There are 13 films with (110) faces that contain nitrogen to choose from, and the one wanted has an ionisation energy of 5.65 eV, to within 0.10 eV. Its ionisation energy is found by calculations with r2SCAN in the unnamed plane-wave code, done for one candidate after another.

The table below lists the mean nearest-neighbour distance of each candidate, taken from earlier calculations.

```
candidate      crystal structure                    film  mean nearest-neighbour distance (Å)
Mg2SbN3(110)              Cmc2_1                  10.2 Å                               1.9820
ScInN2(110)               P4/mmm                  11.4 Å                               2.2418
Si2N2O(110)               Cmc2_1                  14.1 Å                               1.6516
BN(110)              zinc blende                   3.8 Å                               1.4813
ScAlN2(110)               P4/mmm                  17.2 Å                               2.1018
Ba3ZnN2O(110)             P4/mmm                  11.5 Å                               2.2595
ScN(110)             zinc blende                   6.8 Å                               2.0351
ZnCN2(110)                 I-42d                  15.5 Å                               1.4007
YSc3InN5(110)               I4mm                   9.2 Å                               2.2171
HfNF(110)           half-Heusler                  16.3 Å                               2.1612
YScInN3(110)                I4mm                   7.0 Å                               2.2480
GaAlN2(110)                    –  8 Å, Al at the surface                               2.0386
GaN(110)             zinc blende                  11.3 Å                               1.9106
```

Among films with (110) faces that contain nitrogen, the ionisation energy has mostly been found to decrease as the mean nearest-neighbour distance becomes larger in earlier results, so this helped decide which candidate to try next.

Starting with YScInN3(110), the ionisation energy comes out as 3.78 eV. The value is too low. The next choice is therefore GaN(110), which has a smaller mean nearest-neighbour distance of 1.9106 Å, and its result is 5.92 eV. A straight line through the two latest results points to a mean nearest-neighbour distance near 1.9532 Å. The remaining candidate closest to this is Mg2SbN3(110) (1.9820 Å). The calculation yields 5.62 eV. This matches the target of 5.65 eV within the tolerance, so the search among the crystals ends here.